# Finding the biaxial strain in the (001) plane at which HfTiPb2O6 (Pmm2) reaches a given density

Our task is to locate the biaxial strain in the (001) plane that brings the density of HfTiPb2O6 (Pmm2) to 8.769 g/cm³, within 0.006 g/cm³, by means of PBE calculations in VASP. The admissible settings for a run are -3, -2, -1 and 0 %. No other values can be treated.

At 0 %, the initial run gives 8.786 g/cm³.

The first run was made at the extreme setting, and the value obtained is too high. Only settings on one side remain, so -2 % is taken next. It gives 8.671 g/cm³.

Between -2 % and 0 % the target must be crossed. Accordingly we calculate at -1 % and find 8.770 g/cm³.

This value is close enough to 8.769 g/cm³, and the search is complete after three runs.

An interpolation between the runs places the exact value 8.769 g/cm³ at roughly -1.01 %.